At which strain along [110] under uniaxial stress does the band gap of Ca2ZnN2 (I4/mmm) come to 0.74 eV, to within 0.01 eV? This is answered here by PBE calculations using the unnamed plane-wave code. No settings other than -2.4, -1.2, 0, +1.2 and +2.4 % are available for runs.

The search is begun at 0 %, where 0.77 eV is found. Too high a value is obtained, and with one run alone the direction cannot be judged. A second run at -2.4 % gives 0.71 eV. On a straight line through the last two results the target lies near -1.2 %. This is approximated by -1.2 %, which gives 0.74 eV. The target of 0.74 eV is thus reached within the tolerance, and the search ends here.